It was to be determined at which pressure the band gap of Cs2O (R-3m) comes to 3.35 eV within 0.05 eV. Calculations were performed with GPAW at the HSE06@PBE level. Prior to these calculations, the structures were relaxed with r2SCAN. Runs are available at 0, 2, 4 and 6 GPa only.

A first calculation was made at 0 GPa, yielding 2.29 eV. A value below the target was obtained in the first run, which used a setting at one end of the range. The search is therefore continued on the one remaining side, with 2 GPa. The result is 2.86 eV. The last two results, joined by a straight line, place the target at about 3.7 GPa. At 4 GPa, the nearest setting available, 3.18 eV was obtained. A straight line through the last two runs reaches the target at about 5.1 GPa. The nearest available setting, 6 GPa, was used next and gave 3.44 eV. No setting reaches the target within the tolerance. The target of 3.35 eV lies between the results for the neighbouring settings 4 GPa and 6 GPa, but neither result is close enough. The closest is obtained with 6 GPa, at 3.44 eV. A straight line between the two results reaches the target at about 5.3 GPa.